We want the minimum direct gap of ZnAl2SiO6 (P-3m1) at 0.615 eV, within 0.007 eV, and need the pressure that gets us there. Method: PBE+D3(BJ), program: VASP. The available settings are limited to 0, 1.5, 3 and 4.5 GPa, and the answer must be sought among these.

We started at 4.5 GPa and got 0.708 eV. Since the first run already used an extreme setting and its value was too high, the search can only move one way. 1.5 GPa is next and gives 0.611 eV. That is within the tolerance, so the search stops here after two runs. Interpolated between runs, exactly 0.615 eV would come at roughly 1.62 GPa.